# Target Fermi velocity for AuSn (NiAs type): a scan over pressure

The target is a Fermi velocity of 11.361 ×10⁵ m/s for AuSn (NiAs type), with a tolerance of 0.008 ×10⁵ m/s. The setting varied is the pressure. Each run uses revTPSS in VASP. Runs were possible only at the settings 0, 1, 2 and 4 GPa.

At 0 GPa, the calculation yields 11.436 ×10⁵ m/s.
Since the first setting lies at one end of the range, a result that is too high leaves only one side open. The search moves to 1 GPa. This run gives 11.399 ×10⁵ m/s.
A straight line through the last two runs reaches the target at about 2.0 GPa. The nearest available setting is 2 GPa. It gives 11.357 ×10⁵ m/s.
This is close enough to the target value of 11.361 ×10⁵ m/s. The search therefore ends.